Search over biaxial strain in the (11-20) plane for a target band gap in SiO2 (P3_121)

The task is to find the biaxial strain in the (11-20) plane at which the band gap of SiO2 (P3_121) reaches 5.605 eV, within 0.010 eV, using PBE calculations in VASP 6.6.1. Runs are possible at 0, +1, +2 and +3 % only, so the answer has to be one of these settings.

With the setting at +3 %, the first result is 5.403 eV.
A value below the target came from the very first run, which used an extreme setting. Only the settings on the opposite side are left, and +2 % is tried next, giving 5.521 eV.
Drawing a straight line through the last two results puts the target at about +1.3 %. Of the available settings, +1 % is nearest, and it gives 5.606 eV.
Here the target of 5.605 eV is met within the tolerance, after three runs in total.